At which thickness of a film with (001) faces does the ionisation energy of Na2S (Pnma) reach 3.78 eV, within 0.04 eV? I ran PBEsol calculations in GPAW 26.7.0 to find out. Calculations were possible at 4.2, 8.3, 12.5 and 16.6 Å, and at no other settings.

The first calculation, at 4.2 Å, gives 3.07 eV. First run: an extreme setting, and the value is too low. There is nothing further out in that direction, so the search moves the other way. 8.3 Å gives 3.80 eV. That is within the tolerance, so the search stops here.